For ZrO2 (P4_2/mnm), the goal is a minimum direct gap of 3.49 eV within 0.01 eV, and the biaxial strain in the (001) plane that gives it is sought through PBEsol calculations in VASP. Only the settings 0, +1.2, +2.4 and +3.6 % were available for the runs.

With the setting at 0 %, the first result is 3.59 eV. Starting at the edge of the range produced a result that was too high. The search therefore continues on the one remaining side with +1.2 %, for which the calculation gives 3.56 eV.

The last two runs, joined by a straight line, point to about +4.0 %. The run is made at +3.6 %, the nearest available setting, with a result of 3.49 eV. With this value inside the tolerance, the search stops after three runs.

The complete set of runs, in the order in which they were made, is given in the table below.

| strain (%) | minimum direct gap (eV) |
|---|---|
| 0 | 3.59 |
| 1.2 | 3.56 |
| 3.6 | 3.49 |